Calculations with SCAN in VASP 6.6.1 were used to find the pressure at which Nb2Pb4O9 (P-3m1) has a minimum direct gap of 2.3 eV, within 0.1 eV. The calculations are limited to 0, 2, 4 and 8 GPa.

A first calculation at 4 GPa yielded 2.6 eV. The value was too high, but one run cannot show the direction. We therefore ran a second calculation at 2 GPa and obtained 2.8 eV. The last two runs define a straight line that meets the target at roughly 7.0 GPa. The nearest setting we could use was 8 GPa, and it gave 2.3 eV. This meets the tolerance. In total, the search required three runs.